### Finding the share of Os replaced by Co that brings OsSi (P2_13) to a chosen lattice parameter a

To find where the lattice parameter a of OsSi (P2_13) comes to 4.7558 Å, within 0.0040 Å, we vary the share of Os replaced by Co and calculate each setting with PBE in VASP. Each candidate setting must come from this list: 0, 6.25, 12.5 and 25 %.

The search opens at 25 % with a result of 4.7169 Å. The search starts at an extreme setting, and the value there is too low. That leaves only one direction to go. Setting 6.25 % comes next and yields 4.7739 Å. A linear estimate from the last two results points to about 12.2 %. We run the closest setting, 12.5 %, and get 4.7541 Å. That meets the target of 4.7558 Å within the tolerance, so no further runs are needed.